The question considered is which of 11 crystals of space group P3m1 reaches a longitudinal speed of sound of 8.3 km/s, with a tolerance of 0.2 km/s. The longitudinal speed of sound is computed candidate by candidate, with PBEsol in VASP 6.6.1.

The following table gives the known mean atomic mass for all candidates.

```
candidate,mean atomic mass (u)
AlCuPt,95.2
Mg3Zn2CdS6,42.4
AlIn2Sb3,103.7
Si4SnC5,29.1
Mg2Zn2SeS3,44.3
WSi3C4,39.5
InB2N3,29.7
MgHgSe2,95.7
TaMo2CN2,68.8
LuCuS2,75.7
WMoSiGe,95.1
```

For crystals of space group P3m1, earlier results indicate that mean atomic mass and longitudinal speed of sound mostly move in opposite directions. Candidates with a higher mean atomic mass are therefore expected to have a lower longitudinal speed of sound.

The first candidate is LuCuS2, with a longitudinal speed of sound of 4.6 km/s. Since the result is below target, Si4SnC5 is chosen for its lower mean atomic mass of 29.1 u. It gives 9.7 km/s. A linear estimate from the last two results places the target near a mean atomic mass of 41.9 u. The closest remaining candidate is Mg3Zn2CdS6, at 42.4 u, which yields 5.3 km/s. On a straight line through the last two points, the target corresponds to a mean atomic mass of approximately 33.3 u. The nearest remaining crystal, InB2N3 (29.7 u), gives 8.1 km/s. The result is close enough to 8.3 km/s, so this is the crystal that was looked for. The search took four runs.